The question is at which strain along [001] under uniaxial stress the volume per atom of Li3Ti8O16 (P-4m2) comes to 10.89 Å³ to within 0.01 Å³. It is answered by calculations with PBEsol in VASP. Only the settings -1.5, 0, +1.5 and +3 % are available for the calculations.

The first run is made at 0 % and gives 10.80 Å³. The current result is too low. It is known that stretching a crystal usually gives it more volume, so the search moves to +3 %, where the value is 10.91 Å³. Since the target falls between the values at 0 % and +3 %, +1.5 % is chosen next and yields 10.86 Å³. The search ends without a match. Settings +1.5 % and +3 % are adjacent, and their results bracket the target of 10.89 Å³, yet both fall outside the tolerance. The closest is +3 %, giving 10.91 Å³. Linear interpolation between them places the target at about +2.4 %.